Calculations with EAM in LAMMPS 22 Jul 2025, one candidate at a time, should find which of 9 crystals of space group P3m1 has a bulk modulus of 141 GPa within 3 GPa. Earlier calculations provide the following values of the mean nearest-neighbour distance for the candidates.

\begin{tabular}{lr}
\hline
candidate & mean nearest-neighbour distance (Å) \\
\hline
CoCu2Ag & 2.571 \\
FeCoNi9Pt & 2.477 \\
Al6NiCuPt2 & 2.545 \\
CuAg & 2.609 \\
Fe2Co5Cu3 & 2.511 \\
Al2Cu3Ag & 2.664 \\
FeCoPd & 2.548 \\
Co5Ni2Cu & 2.502 \\
Fe3CoPt2 & 2.524 \\
\hline
\end{tabular}

The choice follows a trend from earlier results for crystals of space group P3m1: those with a larger mean nearest-neighbour distance mostly have a lower bulk modulus. Starting with Al2Cu3Ag, we find a bulk modulus of 109 GPa. Since the value is too low, we choose CuAg, with a smaller mean nearest-neighbour distance of 2.609 Å. The calculation gives 139 GPa. This value meets the target of 141 GPa, so the search has found its crystal.